The aim of this search is a maximum gap near the Fermi level of 2.480 eV within 0.200 eV among 12 point defects in crystals that contain barium. The maximum gap near the Fermi level of each candidate was calculated individually with HSE06 in the unnamed plane-wave code. For reference, the candidates and their distance to the site's neighbours, known from earlier calculations, are:

| candidate | crystal structure | defect | mean distance to neighbours (Å) |
|---|---|---|---|
| BaLaAlS4 | P2_1/m | Si-doped, cell of 28 atoms | 2.118 |
| Ba2SiTe4 | P2_1/m | Sr-doped, cell of 28 atoms | 3.503 |
| BaMgF4 | Cmc2_1 | 6.25% Cl | 2.363 |
| BaGeB2O6 | R-3 | 25% Al | 1.764 |
| Ba2In2O5 | Ima2 | S-doped, cell of 36 atoms | 2.428 |
| BaAgSeF | P4/nmm | Rb-doped, cell of 32 atoms | 2.821 |
| BaSrCa2Sb2O | I4mm | N-doped, cell of 35 atoms | 2.441 |
| BaCuSi2P3 | P2_1/m | Al-doped, cell of 28 atoms | 2.393 |
| BaYCuS3 | Cmcm | Ag-doped, cell of 36 atoms | 2.522 |
| BaLa2PdO5 | P4/mbm | Fe-doped, cell of 36 atoms | 1.971 |
| BaAl2O4 | P6_322 | 8.33% Pb | 2.115 |
| BaO | NiAs type | As-doped, cell of 48 atoms | 3.075 |

In earlier results for point defects in crystals that contain barium, the ones whose distance to the site's neighbours is larger mostly have a maximum gap near the Fermi level that is smaller. This trend, which I apply only within point defects in crystals that contain barium, guided the choice.

The first candidate is Al-doped BaCuSi2P3, whose maximum gap near the Fermi level comes out as 0.783 eV. Because this is too low, I picked Fe-doped BaLa2PdO5 next, with a smaller distance to the site's neighbours (1.971 Å). The calculation yields 3.270 eV. A straight line through the last two results puts the target at a distance to the site's neighbours of about 2.105 Å. Of the remaining candidates, BaAl2O4 with 8.33% Pb comes nearest (2.115 Å), and it gives 2.374 eV. That is within the tolerance of the target, and I stopped the search at this crystal.